We ask which of 14 films that contain zinc has an ionisation energy of 6.30 eV, within 0.10 eV. The ionisation energy is calculated with HSE06 in the unnamed plane-wave code, one candidate at a time. As a starting point, the following table gives the band gap of each candidate, taken from earlier calculations.

```json
[
  {"candidate": "TaZn2N3(100)", "crystal structure": "Cmc2_1", "film": "9.7 Å", "band gap (eV)": 3.482},
  {"candidate": "ZnHgSe2(100)", "crystal structure": "Pna2_1", "film": "10.7 Å", "band gap (eV)": 1.671},
  {"candidate": "TiZnO3(10-11)", "crystal structure": "R-3", "film": "4.2 Å", "band gap (eV)": 4.701},
  {"candidate": "ZnInAsSe(11-20)", "crystal structure": "R3m", "film": "12.5 Å", "band gap (eV)": 1.738},
  {"candidate": "Mg2Zn3TeSe4(11-20)", "crystal structure": "R3m", "film": "4.1 Å", "band gap (eV)": 3.419},
  {"candidate": "SrZnO2(010)", "crystal structure": "Pnma", "film": "8.3 Å", "band gap (eV)": 2.953},
  {"candidate": "Ba3ZnN2O(110)", "crystal structure": "P4/mmm", "film": "14.4 Å", "band gap (eV)": 1.257},
  {"candidate": "Zn2BeTeSe2(11-20)", "crystal structure": "P3m1", "film": "9.9 Å", "band gap (eV)": 2.863},
  {"candidate": "Mg2ZnSe2S(100)", "crystal structure": "Cmc2_1", "film": "6.2 Å", "band gap (eV)": 3.521},
  {"candidate": "Mg2Zn2HgSe5(100)", "crystal structure": "I-4m2", "film": "4.1 Å", "band gap (eV)": 2.685},
  {"candidate": "Ba2ZnAsN(010)", "crystal structure": "P2_1/m", "film": "4.1 Å", "band gap (eV)": 1.341},
  {"candidate": "ZnTe(11-20)", "crystal structure": "P6_422", "film": "9.2 Å", "band gap (eV)": 1.310},
  {"candidate": "LaZnPO(100)", "crystal structure": "P4/nmm", "film": "6.0 Å", "band gap (eV)": 1.344},
  {"candidate": "ZnAlPS(11-20)", "crystal structure": "R3m", "film": "13.4 Å", "band gap (eV)": 2.608}
]
```

Earlier results give a useful pointer here: among films that contain zinc, those with a larger band gap tend, in most cases, to have a higher ionisation energy as well. A first calculation on ZnTe(11-20) yields 5.18 eV. Since the value is too low, we move to a crystal with a larger band gap, namely ZnAlPS(11-20) at 2.608 eV. Its result is 6.34 eV. The search thus ends with this crystal, which matches the target of 6.30 eV within the tolerance. In total it took two runs.